Among 12 crystals of space group I4/mmm, a crystal with a maximum atomic spin moment of 6.8 μB, within 0.2 μB, is sought. Candidates are calculated one after another with PBE+U, using VASP.

The table below lists the volume per atom of each candidate, as obtained in earlier calculations.

| candidate | volume per atom (Å³) |
|---|---|
| Ba4Cr3O10 | 13.8 |
| BaEu3I8 | 44.4 |
| Sr5Co2RuO10 | 14.0 |
| K2Y2V3O10 | 12.8 |
| Sr2Ca2V3O10 | 12.5 |
| Rb2MnHgF6 | 17.8 |
| Ba2MnIn2O6 | 16.1 |
| Gd2Ga10Ni | 18.9 |
| Ba2MnTl2O6 | 16.6 |
| Na2La2Mn3O10 | 12.0 |
| Ba3V2O7 | 14.5 |
| CaNb2Ni2O7 | 12.6 |

Among crystals of space group I4/mmm, earlier results indicate that a larger volume per atom mostly goes with a larger maximum atomic spin moment. The search uses this as a guide. The search starts with CaNb2Ni2O7, for which the calculation gives 1.0 μB. Because the result lies below the target, the choice falls on a crystal with a larger volume per atom, namely BaEu3I8 (44.4 Å³). The calculated value is 6.8 μB. With this result inside the tolerance, the search identifies this crystal as the one sought.